Among 13 crystals of three elements, we want one whose entropy at 298 K comes to 15.8 J/(K·mol of atoms), within 0.9 J/(K·mol of atoms). The calculations use PET-OMAD-S in UPET, one candidate at a time.

Each candidate's mean nearest-neighbour distance is known from earlier calculations, as shown in this table:

| candidate | structure | mean nearest-neighbour distance (Å) |
|---|---|---|
| YCo2B2 | I4/mmm | 2.155 |
| B2SbP | P-4m2 | 2.060 |
| Al6As5N | P31m | 2.225 |
| KNa3F4 | Pm-3m | 2.440 |
| RbScSe2 | R-3m | 2.877 |
| In2AsP | R3m | 2.569 |
| Li2InPt | F-43m | 2.726 |
| LiGaO2 | R-3m | 2.036 |
| AlB2N3 | P3m1 | 1.612 |
| Ti3Ru4Si | Im-3m | 2.602 |
| AlIn2Sb3 | Imm2 | 2.717 |
| Ca2BrN | R-3m | 2.588 |
| SrSb2O6 | P-31m | 2.068 |

For crystals of three elements, a larger mean nearest-neighbour distance mostly goes with a higher entropy at 298 K, as earlier results show. That helps us decide which candidate to try.

1. Our first candidate, RbScSe2, gives 39.5 J/(K·mol of atoms).
2. We are above the target, which points to a smaller mean nearest-neighbour distance. The next candidate is B2SbP, with a mean nearest-neighbour distance of 2.060 Å, and it gives 16.1 J/(K·mol of atoms).

This crystal matches the target of 15.8 J/(K·mol of atoms), so we are done after two runs.